Target Debye temperature among crystals of space group R3m

Target: a Debye temperature of 193.83 K within 20.00 K, among 11 crystals of space group R3m. Each candidate is calculated in turn with PET-OMat-S in UPET 0.3.1.

The table lists the mean nearest-neighbour distance of each candidate, as obtained in earlier calculations.

```
candidate  mean nearest-neighbour distance (Å)
Ga4InBi5                                2.8148
CaHfPN                                  2.4496
HfTi4C2N3                               2.1619
Si6SnC                                  2.1648
Al3GaSb3P                               2.5383
Al2CoCu2                                2.5007
ZrWMoC2                                 2.1665
Al5NiPt                                 2.6191
Cd5Te4Se                                2.8114
Ni3Ag4Ir                                2.6425
Ta4Nb3C7                                2.2337
```

Among crystals of space group R3m, those with a larger mean nearest-neighbour distance have mostly had a lower Debye temperature in earlier results, and the choice of candidates follows this.

The first candidate is Ta4Nb3C7, with a Debye temperature of 569.87 K. Too high. Next is Cd5Te4Se, whose mean nearest-neighbour distance is larger at 2.8114 Å, giving 160.64 K. To bring the value up, Ni3Ag4Ir with a smaller mean nearest-neighbour distance (2.6425 Å) is calculated next: 285.13 K. Search ended without a match after three runs. From the results and the search rule, the wanted crystal should have a mean nearest-neighbour distance between 2.6425 Å and 2.8114 Å, but no untried candidate falls in that range. Closest result: Cd5Te4Se, at 160.64 K.